To find the crystal among 11 crystals of space group I4_1/amd whose formation energy is −0.4560 eV/atom, within 0.1000 eV/atom, the candidates were calculated one by one with VASP at the revTPSS level. For each of the candidates, the mean nearest-neighbour distance had already been calculated previously, and the values are listed below.

```
candidate  mean nearest-neighbour distance (Å)
ThGeO4                                    1.87
FeB                                       1.95
HfGeO4                                    1.81
ThSiO4                                    1.77
TiS2                                      2.40
MoB                                       2.09
HfSnO4                                    1.99
TiO2                                      1.95
CrB                                       1.96
WB                                        2.10
HfSiO4                                    1.71
```

Since earlier results for crystals of space group I4_1/amd show that a larger mean nearest-neighbour distance generally comes with a higher formation energy, this was used as a guide in the search. The first calculation was done for ThGeO4, and the result is −2.8158 eV/atom. As this is too low, a crystal with a larger mean nearest-neighbour distance was needed, so WB (mean nearest-neighbour distance of 2.10 Å) came next and gave −0.4613 eV/atom. As this falls within the allowed deviation from −0.4560 eV/atom, this crystal is the one that was sought, and the search stopped here.